The ionisation energy of 13 films that contain selenium is calculated one by one with PBE (CP2K 2026.2) until one reaches 5.386 eV within 0.050 eV. Before the runs, all structures had been relaxed with PBEsol.

Known values of band gap from previous calculations, per candidate:

```
candidate            crystal structure                     film  band gap (eV)
BiSbTe2Se(010)                      Cm                    8.5 Å            0.4
MgZn2Te2Se(010)                   Imm2                    4.3 Å            1.8
Sc2Sb2Te5Se(010)                    Cm                    6.0 Å            0.4
Zn3SeS2(11-20)                    P3m1                    5.8 Å            2.3
Ge4TeSeS2(010)                      Cm                    5.9 Å            0.6
HfSe2(001)                      P2_1/c                   12.9 Å            1.0
Pb5SeS4(11-20)                    R-3m                    8.4 Å            1.2
Cd5Te2SeS2(11-20)                  R3m                    4.3 Å            2.1
Hg5TeSe2S2(100)                   Imm2                    6.5 Å            0.5
Mg5Zn5Te4Se6(11-20)                  –  10 Å, Te at the surface            2.3
Pt2TeSe2S(010)                      Cm                    3.8 Å            0.6
Cd2SnTeSe2(11-20)                 P3m1                    4.2 Å            2.0
Zn5Se2S3(11-20)                    R3m                    3.9 Å            3.0
```

For films that contain selenium, earlier results give a trend: where the band gap is larger, the ionisation energy is mostly higher. The choice of candidates follows this. Began with Sc2Sb2Te5Se(010), which gives 4.853 eV. This is too low, so the next candidate has a larger band gap: Pb5SeS4(11-20), with 1.2 eV. It gives 4.520 eV. Pb5SeS4(11-20) moved the result away from the target, against the rule of thumb. Band gap does not decide alone. Search continues. To bring the result up, Zn5Se2S3(11-20) is calculated next, with a larger band gap of 3.0 eV. It gives 5.871 eV. Above target. The next candidate, Cd5Te2SeS2(11-20), has a smaller band gap of 2.1 eV and returns 5.450 eV. A line through the last two points gives band gap near 2.0 eV. Cd2SnTeSe2(11-20), at 2.0 eV, is nearest. Result 5.346 eV. This is the crystal sought. Search closed.